### Locating the biaxial strain in the (100) plane that yields a desired density for Cu3Ag3Sn2 (Pm)

The aim is a density of 9.20 g/cm³ (tolerance 0.01 g/cm³) for Cu3Ag3Sn2 (Pm), to be reached by varying the biaxial strain in the (100) plane. Calculations use PBE in VASP. Only the settings -2, -1, 0, +1 and +2 % are admissible for the calculations.

The search begins at -1 %, with a result of 9.16 g/cm³. -2 % is chosen next because the value is too low and stretching a crystal usually lowers its density. This run gives 9.21 g/cm³. The result is close enough to the target of 9.20 g/cm³, so no further runs are needed.